Of 9 crystals that contain aluminium, which reaches a minimum direct gap of 1.619 eV (tolerance 0.100 eV)? Each candidate is calculated in turn with PW91 in FLEUR. Structures: relaxed with PBEsol before these calculations. Candidates with their known mean atomic mass:

| candidate | structure | mean atomic mass (u) |
|---|---|---|
| LaLuAl2O6 | R32 | 46.38 |
| AlN | wurtzite | 20.49 |
| AlGaSbAs | P3m1 | 73.35 |
| Al2InAsP2 | P3m1 | 50.94 |
| GaAlN2 | Pmn2_1 | 31.18 |
| AlSb | zinc blende | 74.37 |
| Al2GaAs3 | P3m1 | 58.08 |
| Al2CdS4 | I-4 | 42.09 |
| BaHfAl2O6 | P4/mmm | 46.58 |

For crystals that contain aluminium, mean atomic mass and minimum direct gap have mostly moved in opposite directions in earlier results: a higher mean atomic mass, a smaller minimum direct gap. Candidates are picked accordingly.

The first candidate, AlGaSbAs, gives 0.284 eV. Since the value is below the target, Al2InAsP2 follows, with its lower mean atomic mass of 50.94 u. It gives 1.655 eV. That matches the target within tolerance. The search ends with this crystal.